The target is a band gap of 1.057 eV, within 0.100 eV. The candidates are 12 crystals of space group P3m1. One candidate at a time is calculated with PBEsol in CP2K 2026.2. The crystal structures had been relaxed beforehand with PBE. The candidates and their known mean atomic masses are listed below.

| candidate | mean atomic mass (u) |
|---|---|
| Al4Sb3As | 68.5 |
| Al3InB2N6 | 25.1 |
| La2LuYO6 | 63.8 |
| Al3GaPN3 | 28.0 |
| Ta3Co2NiSi3 | 89.3 |
| In4Sb3As | 112.4 |
| Ga3AlN4 | 36.5 |
| MgZnO2 | 30.4 |
| Al3Ga2BN6 | 26.3 |
| ScGa2InN4 | 44.4 |
| V3Co2NiSi3 | 46.0 |
| Ga4Sb3As | 89.9 |

Among crystals of space group P3m1, a higher mean atomic mass mostly goes with a smaller band gap. This rule comes from earlier results. It is used to pick the next candidate.

First, In4Sb3As is calculated. It gives 0.000 eV. A result that is too low calls for a lower mean atomic mass. The candidate Ta3Co2NiSi3 has 89.3 u. It yields 0.000 eV. This is below the target. The next candidate should have a lower mean atomic mass. The choice is Al4Sb3As (68.5 u), which gives 0.156 eV. The result falls short. Next comes ScGa2InN4, with a lower mean atomic mass of 44.4 u. The calculation gives 0.991 eV. This crystal meets the target of 1.057 eV. The search ends here.